## Finding the pressure that gives Cu2O (Pn-3m) the wanted volume per atom

Let's find which pressure brings the volume per atom of Cu2O (Pn-3m) to 11.92 Å³, within 0.06 Å³. The calculations use rigid-ion Morse in LAMMPS. Runs exist for 0, 4, 8, 12 and 16 GPa. Those are the only settings we can pick from.

At 0 GPa, the first calculation comes out at 12.98 Å³. The value so far is too high. We know that pressure lowers the volume per atom, so the next setting should lie on the side that corrects this. That points to 8 GPa, which gives 12.24 Å³. A linear estimate from the last two points puts the target near 11.5 GPa. So we go to 12 GPa, the closest available setting, and get 11.96 Å³. This result is within the tolerance, which ends the search.